I went looking among 12 films with (010) faces that contain phosphorus for one with an electron affinity of 3.89 eV (tolerance 0.05 eV), running Quantum ESPRESSO with PBEsol on one candidate after another. I already had the band gap of every candidate from previous calculations, listed below.

```
candidate         crystal structure   film  band gap (eV)
AlIn2Sb2P(010)                   Cm  8.8 Å            1.0
Al2In3As2P3(010)                 Cm  6.1 Å            0.5
AlGa3As2P2(010)                  Cm  9.8 Å            0.8
Al2GaInP4(010)                   Cm  5.9 Å            0.5
Al3Ga2As3P2(010)                 Cm  5.9 Å            0.3
Al2B3P5(010)                     Cm  6.8 Å            0.7
AlBPN(010)                       Cm  7.7 Å            0.4
B4PN3(010)                       Cm  6.5 Å            0.8
Ga4InAs2P3(010)                  Cm  7.9 Å            1.1
GaIn2As2P(010)                   Cm  4.2 Å            1.6
Ga3InP4(010)                     Cm  5.9 Å            0.4
Al3SbAsP(010)                    Cm  8.2 Å            1.0
```

For films with (010) faces that contain phosphorus, previous results suggest that a larger band gap tends to mean a smaller electron affinity, and I picked candidates accordingly. I began with Ga3InP4(010) and found an electron affinity of 4.96 eV. Too high. Next I took Ga4InAs2P3(010), whose band gap is larger (1.1 eV), and got 4.09 eV. That was too high. I tried GaIn2As2P(010) next, with a band gap of 1.6 eV, which is larger, and found 3.64 eV. After three runs, I have to stop the search without a match. Going by the results so far and the rule I used to pick candidates, the crystal we want should have a band gap between 1.1 eV and 1.6 eV, but none of the candidates I haven't tried yet falls in that range. The closest I got was Ga4InAs2P3(010)'s, at 4.09 eV.